Calculations with PBE+D4 in VASP 6.6.1 are used to find, among 10 crystals that contain fluorine, one whose volume per atom equals 13.12 Å³ within 0.20 Å³. One candidate is calculated at a time. The following table gives the known mean atomic mass for all candidates.

```
candidate	mean atomic mass (u)
RbCdF3 (cubic perovskite)	50.97
ScF3 (ReO3 type)	25.49
GaF (CsCl type)	44.36
WF (R3m)	101.42
CdF2 (fluorite)	50.14
PbF2 (fluorite)	81.73
BaF2 (fluorite)	58.44
NaF (rock salt)	20.99
CaF2 (fluorite)	26.02
KMgF3 (cubic perovskite)	24.08
```

Earlier results for crystals that contain fluorine show that those with a higher mean atomic mass mostly have a larger volume per atom. This guides the choice of the next candidate.

The search starts with GaF, which gives 15.15 Å³.

As the result exceeds the target, the next candidate should have a lower mean atomic mass. KMgF3, with 24.08 u, yields 13.04 Å³.

This value lies within the tolerance, which identifies the crystal sought. The search stops after two runs.